Using Quantum ESPRESSO with LDA, we search for the share of Sb replaced by As at which the volume per atom of BaMg2Sb2 (P-3m1) comes to 29.50 Å³ within 0.20 Å³. The calculations are limited to a fixed set of settings, namely 0, 25, 50, 75 and 100 %.

Our first run is at 100 % and gives 25.67 Å³.

Next came 75 %, which gave 26.89 Å³. It was chosen because the first run, made at the outermost setting, had produced a value that was too low, leaving only the settings on one side.

A linear estimate through the two most recent results points to about 22 %. At 25 %, the nearest setting available, we get 29.36 Å³.

This meets the tolerance, and the search ends here, having taken three runs in total.